This exercise looks for a maximum zone-centre phonon frequency without LO shift of 446.97 cm⁻¹, within 20.00 cm⁻¹, among 11 crystals of space group Pm-3m. Candidates are run one after the other with SevenNet-0 in SevenNet.

Known values of the bulk modulus from earlier calculations are given for all candidates in the table below.

```
candidate	bulk modulus (GPa)
Ca3ZnS4	64.28
Mg3GaN	55.64
V3CdN	211.46
Na3AuO	32.91
In8Ag3Au	43.10
Ti4C3N	271.96
MgZn3Se4	68.27
Sc3TiN4	207.10
Eu3GaO	59.53
Ba3InO	42.04
Ca3SnO	53.49
```

Earlier results for crystals of space group Pm-3m suggest a rule. Those with a higher bulk modulus mostly show a higher maximum zone-centre phonon frequency without LO shift, and this steers the choice. We start with In8Ag3Au and obtain a maximum zone-centre phonon frequency without LO shift of 128.19 cm⁻¹. The result falls short of the target. We pick a crystal with a higher bulk modulus, Sc3TiN4 at 207.10 GPa, and obtain 439.21 cm⁻¹. Sc3TiN4 meets the target with 439.21 cm⁻¹. The search took two runs.